Goal: find the pressure at which the mean nearest-neighbour distance of ZrTi (CsCl type) is 2.900 Å, give or take 0.006 Å. The calculations are done with rSCAN in VASP. The available settings are 0, 5, 10 and 15 GPa, and no others can be run.

At 0 GPa, the first calculation gives 2.955 Å. The value so far is too high. Since pressure usually brings the atoms closer together, the next setting to try is 5 GPa, and it gives 2.904 Å. With that, the result is inside the tolerance and no further runs are needed.